I want the share of As replaced by Sb at which Al4As3P (I-42m) has a mean nearest-neighbour distance of 2.45 Å, to within 0.01 Å. To find it, I run PBEsol calculations in VASP. The settings available to me are 0, 33.3, 66.7 and 100 %, and nothing in between.

A first run at 66.7 % yields 2.47 Å. Since the result is too high and a single run shows no direction, I add a run at 0 %. It yields 2.41 Å. A linear estimate from the last two runs puts the target at about 44 %. I use the nearest setting, 33.3 %, and obtain 2.45 Å. That is close enough to the target of 2.45 Å, and I stop.

All runs from the steps above are listed below in the order I made them.

| share replaced (%) | mean nearest-neighbour distance (Å) |
|---|---|
| 66.7 | 2.47 |
| 0 | 2.41 |
| 33.3 | 2.45 |